Target: a band gap of 3.31 eV, within 0.20 eV. The candidates are 13 crystals of space group P3m1. We run r2SCAN calculations in VASP 6.6.1, one crystal after another. The mean atomic mass is already known for every candidate. It is listed below.

```
candidate  mean atomic mass (u)
GeSn5                       111
TlAgS2                       94
GaAlN2                       31
SiGe2                        58
Ga3AsP2                      58
In2PN                        69
GaIn2P3                      65
BeSnSb2                      93
Ga3As2P                      65
ScAl7N8                      22
BeGeSb2                      81
Al7BN8                       19
CdSb2C                       92
```

Earlier results for crystals of space group P3m1 show a trend. Those with a higher mean atomic mass mostly have a smaller band gap. We use this to guide the choice.

The search begins with Ga3As2P, which gives 1.28 eV. The result is below the target. The next candidate should have a lower mean atomic mass. We take GaAlN2, whose mean atomic mass is 31 u, and get 3.38 eV. The result is close enough to the target. So this crystal is the one we wanted.